### Screening single layers for a given electron affinity

Using optB88-vdW in VASP 6.6.1, we calculate the electron affinity of 12 single layers one by one until a value of 5.61 eV, within 0.06 eV, is found. The crystal structures had been relaxed with PBE+D3(BJ) before these calculations. For each candidate, the band gap from earlier calculations is given below.

| candidate | band gap (eV) |
|---|---|
| PtSe2 | 1.30 |
| BiSbTe3 | 0.88 |
| CdI2 | 2.34 |
| ZrHfS4 | 1.11 |
| MoS2 | 1.79 |
| SnPbI6 | 0.74 |
| WMoSe4 | 1.52 |
| BiIO | 1.56 |
| Bi2S2O | 0.98 |
| InSe | 1.58 |
| Bi2Se3 | 0.96 |
| WS2 | 1.93 |

Earlier results for single layers show that those with a larger band gap mostly have a smaller electron affinity. This guides the choice of candidates.

We start with InSe, which gives 4.65 eV. Since the result falls short of the target, the next candidate has a smaller band gap. This is SnPbI6 (0.74 eV), which gives 5.62 eV. With a result matching 5.61 eV, this crystal is the one sought, identified after two runs.